We are looking among 10 crystals that contain silver for one with a longitudinal speed of sound of 3.970 km/s, to within 0.050 km/s. Each candidate is calculated separately with MACE-MPA-0 in MACE. Below is the mean atomic mass of each candidate, known before the search starts.

```
candidate             mean atomic mass (u)
Co3CuAg2 (P3m1)                       76.0
Cu3AgPt (R3m)                         98.7
ScZrAg6 (P-6m2)                       97.9
AgAuPd2Sn (P3m1)                     127.3
CoCu3Ag (Imm2)                        71.5
AgAuBi2 (Immm)                       180.7
Ni4Ag2Au3Sn3 (P-3m1)                 116.5
AlNiCu2Ag (Pm)                        64.1
Zn2GaAgTe4 (I-42m)                   102.3
AlCuAg2 (P4/mmm)                      76.6
```

To pick candidates we lean on earlier results for crystals that contain silver: those with a higher mean atomic mass mostly have a lower longitudinal speed of sound.

We begin with Ni4Ag2Au3Sn3 and obtain 3.371 km/s. Too low. The next candidate is ScZrAg6, with a lower mean atomic mass of 97.9 u, and it gives 3.834 km/s. To bring the value up we choose a lower mean atomic mass: AlCuAg2 has 76.6 u and gives 4.221 km/s. This search ended without a match. Going by the results so far and the rule that guided the search, the crystal we want should have a mean atomic mass between 76.6 u and 97.9 u, but none of the candidates we have not yet tried falls in that range. The closest we came was ScZrAg6, at 3.834 km/s.